**Finding the biaxial strain in the (001) plane at which SrSnO3 (Imma) reaches a target strain normal to the plane**

Using MACE with MACE-MPA-0+D3(BJ), we search for the biaxial strain in the (001) plane that gives SrSnO3 (Imma) a strain normal to the plane of 1.04 %, accepting any result within 0.10 % of this value. The setup permits computations at -1.5, -0.75, +0.75 and +1.5 %, and no further settings are included in the series.

A first calculation at +1.5 % gives a value of -1.04 %. As the current result is too low and a crystal that is stretched in a plane usually gets thinner across it, the search continues on the side this indicates, with +0.75 %. That run gives -0.52 %. A straight line through the last two runs reaches the target at about -1.50 %. The nearest available setting is -1.5 %, and there the calculation gives 1.04 %. This lies within the tolerance around the target of 1.04 %, so the search ends here after three runs.